**Searching films with (001) faces for a target ionisation energy**

Among 11 films with (001) faces, one with an ionisation energy of 4.8 eV to within 0.1 eV is sought. Each candidate in turn is calculated with HSE06@PBE in GPAW 26.7.0. Relaxation of the crystal structures had been done with r2SCAN before the present calculations. The table below lists the band gap of each candidate, taken from calculations made earlier.

| candidate | crystal structure | film | band gap (eV) |
|---|---|---|---|
| MgInBr3(001) | Pnma | 7.6 Å | 3.9 |
| TaAlO4(001) | P2/c | 7.3 Å | 4.9 |
| YN(001) | rock salt | 14.6 Å | 1.3 |
| Na3SbS4(001) | I-43m | 17.8 Å | 3.1 |
| BaMoS4(001) | I4_1/a | 12.2 Å | 2.2 |
| Cs3HF2(001) | Immm | 19.2 Å | 3.0 |
| Na4ZnCdS4(001) | I222 | 16.3 Å | 3.1 |
| ZrHfO4(001) | P-42_1m | 19.3 Å | 5.4 |
| MgO(001) | rock salt | 8.4 Å | 5.2 |
| AgCl(001) | rock salt | 8.2 Å | 2.6 |
| SiGe2(001) | C2/c | 12.9 Å, H-capped | 1.5 |

Since earlier results for films with (001) faces mostly pair a larger band gap with a higher ionisation energy, the candidates are chosen accordingly.

First, AgCl(001) is calculated. Its ionisation energy comes out as 6.6 eV. Since the value is too high, SiGe2(001) is chosen next for its smaller band gap of 1.5 eV. It yields 4.8 eV. The value matches 4.8 eV within the tolerance, so this is the crystal sought.